## Tuning the maximum zone-centre phonon frequency without LO shift of SiC (P-6m2) by strain along [11-20] under uniaxial stress

Target: a maximum zone-centre phonon frequency without LO shift of 1052.18 cm⁻¹ for SiC (P-6m2), within 2.00 cm⁻¹. Calculations with LDA in CP2K search over strain along [11-20] under uniaxial stress. Only the settings -3, -2, -1 and 0 % are available for runs.

A first calculation at 0 % yields 1027.51 cm⁻¹. The first run sat at the edge of the settings and fell short. Only one side is left to try. -2 % comes next and yields 1053.41 cm⁻¹. That is close enough to 1052.18 cm⁻¹, within tolerance, so no further run is made. By interpolation, about -1.91 % would give exactly 1052.18 cm⁻¹.